Crystals of two elements screened for a given minimum optical phonon frequency

This search went through 9 crystals of two elements to find one with a minimum optical phonon frequency of 42.5 cm⁻¹, within 9.0 cm⁻¹, with the minimum optical phonon frequency obtained for each candidate in turn from r2SCAN calculations in VASP. The bulk modulus of each candidate was already known from earlier calculations and is listed below.

```
candidate     structure  bulk modulus (GPa)
Ga2Pd      antifluorite              111.22
SiTe2             I-42d               17.50
ZrCo2       cubic Laves              201.08
CuO            P4_2/mmc              165.28
NbC             WC type              279.45
SnO2           fluorite              226.05
SiC            wurtzite              228.30
Si7Sn             P-43m               87.14
MnPt3        Cu3Au type              229.04
```

Earlier results for crystals of two elements showed that those with a higher bulk modulus mostly had a higher minimum optical phonon frequency, and this guided the choice of candidates.

The search began with CuO. Its minimum optical phonon frequency was calculated as 164.6 cm⁻¹. With the result too high, we chose Si7Sn, whose bulk modulus of 87.14 GPa was lower. Its calculation gave 106.1 cm⁻¹. The result was above the target, and we moved to a lower bulk modulus with SiTe2 (17.50 GPa), which gave 46.8 cm⁻¹. This was the crystal in question, found after three runs.